We search 10 crystals with the wurtzite structure for a band gap of 5.7 eV. The tolerance is 0.2 eV. Candidates are calculated one after the other with r2SCAN0 in VASP. Structural relaxation was done separately, with PBEsol.

The table lists the mean atomic mass of each candidate, which is already known.

```
candidate,mean atomic mass (u)
AlAs,51.0
ZnTe,96.5
CdS,72.2
AlP,29.0
BN,12.4
MgS,28.2
ZnS,48.7
CdSe,95.7
AlN,20.5
AlSb,74.4
```

In earlier results for crystals with the wurtzite structure, a smaller band gap mostly comes with a higher mean atomic mass. Candidates are chosen with this in mind. We start with AlSb. It gives 2.6 eV. Since the value is too low, we try AlN. Its mean atomic mass of 20.5 u is lower. The result is 6.6 eV. A straight line gives about 32.6 u for the mean atomic mass. Among the remaining crystals, AlP (29.0 u) is nearest. The result is 3.6 eV. A straight line through the last two results puts the target at a mean atomic mass of about 23.0 u. Of the remaining candidates, MgS comes nearest, at 28.2 u. It gives 5.6 eV. The result is close enough to 5.7 eV, so this is the crystal looked for.